# Matching a wanted shear modulus within crystals of four elements

Search over 13 crystals of four elements for a shear modulus of 38.19 GPa, within 3.00 GPa. One PET-OMat-S+D3(BJ) calculation per candidate, run in UPET.

Earlier calculations give the volume per atom of each candidate:

| candidate | structure | volume per atom (Å³) |
|---|---|---|
| K3Cr2CuO8 | P-3m1 | 14.6 |
| TiSn2Se3S3 | P3m1 | 22.7 |
| ZrHf2TiS8 | P2/m | 20.8 |
| TiPbI3Cl3 | P3 | 34.5 |
| Na2GaCoO4 | C2/m | 9.9 |
| Y2ScInN4 | R3m | 13.1 |
| In6Te3Se2S | Cm | 31.8 |
| Cs2SrZnBr6 | I4/m | 34.9 |
| ZrTiCo2Bi2 | P-4m2 | 18.6 |
| Ga5Sb2AsP2 | P1 | 23.8 |
| CdCu2SiTe4 | Aem2 | 27.4 |
| Zn2BeSe2S | Imm2 | 19.5 |
| TlAgHg2Te4 | I-42m | 35.0 |

The choice of candidates follows a trend seen earlier for crystals of four elements. Those with a larger volume per atom mostly have a lower shear modulus. The search starts at TiSn2Se3S3, which gives a shear modulus of 20.61 GPa. Too low, so a crystal with a smaller volume per atom is next: ZrTiCo2Bi2 (volume per atom 18.6 Å³). It gives 68.39 GPa. Linear estimate: target near volume per atom 21.2 Å³. ZrHf2TiS8, at 20.8 Å³, is closest among those left and gives 29.49 GPa. A straight line through the last two results puts the target at a volume per atom of about 20.3 Å³. Nearest remaining: Zn2BeSe2S (19.5 Å³), which gives 35.24 GPa. This crystal meets the target within the tolerance. The search stops here.